Sought is the biaxial strain in the (0001) plane at which Mg2ZnO3 (P-3m1) has a strain normal to the plane of -1.23 %, within 0.10 %. Calculations with r2SCAN in VASP 6.6.1 are used. Results can be obtained at -2.4, -1.2, +1.2 and +2.4 % and at no intermediate or additional settings.

Starting at -1.2 %, the result is 0.61 %. It is known that a crystal that is stretched in a plane usually gets thinner across it. With the current value too high, +2.4 % was therefore chosen next, and -1.19 % was obtained. This result lies within the tolerance of the target value, so no further runs were made.